### Tuning the maximum atomic spin moment of CsFeS2 (Immm) through the biaxial strain in the (001) plane

For CsFeS2 (Immm), I determine with PBEsol calculations in GPAW 26.7.0 the biaxial strain in the (001) plane at which the maximum atomic spin moment comes to 2.64 μB within 0.01 μB. Before these calculations, I relaxed the crystal structures with a different method, PBE. The settings available to me were -3, -1.5, 0, +1.5 and +3 %, and I have no results in between.

The initial run at 0 % gives a value of 2.72 μB. This is too high, and a single run does not show which direction to take, so I run a second calculation at −1.5 %. It gives 2.66 μB. The last step went in the right direction but not far enough, so I continue to −3 %. This gives 2.60 μB. I end this search without a suitable setting. The target of 2.64 μB falls between the results of the neighbouring settings −3 % and −1.5 %, and both lie outside the tolerance. The better of them is −1.5 %, giving 2.66 μB. A straight-line estimate between them puts the target near −2.0 %.

The runs are summarized below in the order in which they were made.

| strain (%) | max. spin moment of an atom (μB) |
|---|---|
| 0 | 2.72 |
| −1.5 | 2.66 |
| −3 | 2.60 |